The biaxial strain in the (001) plane at which TiH (P4_2/mmc) reaches a target strain normal to the plane

The aim is to find the biaxial strain in the (001) plane at which the strain normal to the plane of TiH (P4_2/mmc) reaches -1.8 %, to within 0.2 %. The strain normal to the plane is calculated with WC in SIESTA. Calculations are available only at the following settings: -2.4, -1.2, +1.2 and +2.4 %.

The search begins at -2.4 %, which gives 2.1 %. The next run uses -1.2 % and gives 1.0 %. This choice follows from the value so far being too high, since a crystal that is stretched in a plane usually gets thinner across it.

The last two runs, joined by a straight line, point to about +1.9 %. The nearest setting that can be used is +2.4 %, giving -2.3 %. With the target bracketed by -1.2 % and +2.4 %, the next setting is +1.2 %, which lies between them. The value there is -1.1 %. Here the search finishes with no setting inside the tolerance. The results for +1.2 % and +2.4 %, which sit next to each other among the available settings, bracket the target of -1.8 %. The nearest result is that of +2.4 %, -2.3 %, and a linear estimate puts the target at about +1.9 %.